Goal: the pressure that brings the lattice parameter a of LaTiO3 (P-3m1) to 3.694 Å, within 0.002 Å. Each run is a calculation with PBE in VASP 6.6.1. The calculations can be set up at 0, 2.5, 5 and 10 GPa, and at no other settings.

At 2.5 GPa the result is 3.682 Å.

So far the result is too low. It is known that pressure usually shortens the lattice parameters. That points to 0 GPa as the next setting, and it gives 3.695 Å. The result is within the tolerance, so no further runs are needed. The search took two runs in total.